**Setting biaxial strain in the (100) plane for a target volume per atom in AlGaIn2P4 (I-4)**

Which biaxial strain in the (100) plane gives AlGaIn2P4 (I-4) a volume per atom of 23.091 Å³? The tolerance is 0.040 Å³. Runs with PET-MAD-S 1.6 in UPET 0.3.1 settle this. Each run must use one of the settings -2, -1, 0, +1 and +2 %.

A first calculation at −1 % yields 22.657 Å³.

It is known that stretching a crystal usually gives it more volume. The value reached so far is too low. The next run therefore uses 0 %. Its result is 22.868 Å³.

The last two runs define a straight line. It meets the target at about +1.1 %. At +1 %, the nearest setting, the value is 23.094 Å³.

The tolerance is met. The search is complete after three runs.

Every run is listed in the table that follows. The rows keep the order in which the runs were made.

| strain (%) | volume per atom (Å³) |
|---|---|
| −1 | 22.657 |
| 0 | 22.868 |
| 1 | 23.094 |